Using PBEsol+D3(BJ) in GPAW 26.7.0, the density of 8 crystals of the WC type is calculated one at a time until one comes to 7.3 g/cm³, within 0.4 g/cm³.

The table below gives the known mean atomic mass of each candidate.

```
candidate  mean atomic mass (u)
WC                           98
MoP                          63
TaN                          97
CuO                          40
TiAl                         37
TiAu                        122
PtMo                        146
TiO                          32
```

The choice was guided by earlier results for crystals of the WC type, where those with a higher mean atomic mass mostly had a higher density.

1. I started with TiO, which gave 5.8 g/cm³.
2. Too low, so the search moved to a higher mean atomic mass. The next candidate, TiAl with 37 u, gave 4.0 g/cm³.
3. Here the rule of thumb failed: TiAl moved the result away from the target. Other things besides the mean atomic mass play a part, and the search went on. Since the result is below the target, I moved to a higher mean atomic mass and took MoP (63 u), which gave 7.7 g/cm³.

That matches the target of 7.3 g/cm³ within the tolerance, so this is the crystal I was looking for. It took three runs to find it.